The aim is to find the share of Mo replaced by Re at which the density of Mo4Se3S5 (Pm) reaches 8.275 g/cm³, within 0.100 g/cm³. Calculations with PBE+D3(BJ) in VASP are used. The available settings are limited to 0, 25, 50, 75 and 100 %.

The first run, at 100 %, gives 8.634 g/cm³.

With the value of the first run too high at the extreme setting, the search can proceed in one direction only. It continues with 75 %, giving 8.042 g/cm³.

The target of 8.275 g/cm³ lies between the results for 75 % and 100 %, which are neighbouring settings, yet neither result is within tolerance. The search ends without a match. The nearest result, 8.042 g/cm³, comes from 75 %. Linear interpolation places the target at about 85 %.